### Finding the biaxial strain in the (001) plane that gives Fe4AsPCl2 (P4mm) a chosen density of states near the Fermi level

We ask at which biaxial strain in the (001) plane the density of states near the Fermi level of Fe4AsPCl2 (P4mm) reaches 0.64 states/eV per atom, within 0.01 states/eV per atom, and answer with PBE+D3(BJ) calculations in GPAW. We restrict the search to 0, +1, +2 and +3 %, since these are the only settings at which a run is possible.

Our first setting is 0 %. It gives 0.60 states/eV per atom. Our first choice is the setting at one end of the range, and the result is too low. Only one side is left to search. We continue with +2 %, which gives 0.67 states/eV per atom. The last two runs, joined by a straight line, put the target at about +1.1 %. We take +1 % as the nearest setting and find 0.64 states/eV per atom. This hits the target. The answer is +1 %, with 0.64 states/eV per atom.